Here we search 14 crystals of four elements for one with a density of 4.0 g/cm³, with a tolerance of 0.1 g/cm³. Each step is a GFN1-xTB calculation in tblite for a single candidate. We already have the mean atomic mass for all the candidates, as listed here.

```
candidate    structure  mean atomic mass (u)
Al5InAs3P3          P1                  47.3
Al3Ga2AsP4         R3m                  41.9
B6AsP2N3            Cm                  20.3
AlGa3As3N         Pmm2                  59.4
Al2In2As3P         R3m                  67.4
AlGaIn2P4          R3m                  56.3
Al4SbAsP2           Cm                  45.8
Al3GaAsP3         Pmm2                  39.8
AlGa3SbP3         P3m1                  56.4
Al4In4P7N           Cm                  49.9
HfTi5C2N2           C2                  47.0
Al3GaSbAs3          Cm                  62.1
AlGa2As2P         P3m1                  57.9
Al3Ga2InAs6         Cm                  65.4
```

When we look at earlier results for crystals of four elements, a higher mean atomic mass tends to go with a higher density. That gives us a sensible way to choose.

First up is Al3Ga2AsP4, for which we obtain 3.2 g/cm³.

Since the value falls short, we look for a higher mean atomic mass. Al4In4P7N has 49.9 u, and its result is 3.7 g/cm³.

A linear estimate from the last two results suggests a mean atomic mass of about 54.7 u. Among the crystals still left, AlGaIn2P4 is nearest, at 56.3 u. Its result is 3.9 g/cm³.

We are now close enough to the target of 4.0 g/cm³, and this crystal is the one we wanted.